We screened 16 crystals of space group R3m that contain carbon for a Young's modulus of 265 GPa, within 10 GPa, by calculating one candidate at a time with PET-OMat-S in UPET.

The formation energy of each candidate, known from earlier calculations, is listed below.

| candidate | formation energy (eV/atom) |
|---|---|
| Hf6TaC4N3 | -1.25 |
| HfTiC | -0.66 |
| Ge5Sn2C | 0.31 |
| TiMoCN | -0.76 |
| TiSi4C5 | -0.19 |
| V2AlC | -0.54 |
| ZrSiC2 | 0.03 |
| HfVSiC | -0.52 |
| VInGeC | 0.68 |
| Zr3HfC3N | -1.20 |
| Ta2GaC | -0.54 |
| HfCrCN | -0.77 |
| Hf2NbMoC4 | -0.64 |
| Zr2W2C3 | -0.49 |
| TaAlSiC | -0.17 |
| ZnAl3C3 | 0.15 |

The selection relied on a trend observed earlier for crystals of space group R3m that contain carbon: where the formation energy was higher, the Young's modulus was mostly lower.

We began with ZrSiC2, which gave 146 GPa. As the result was too low, Zr2W2C3 followed, with a lower formation energy of -0.49 eV/atom. It gave 269 GPa. This value fell within the tolerance, so the crystal was accepted and the search was concluded.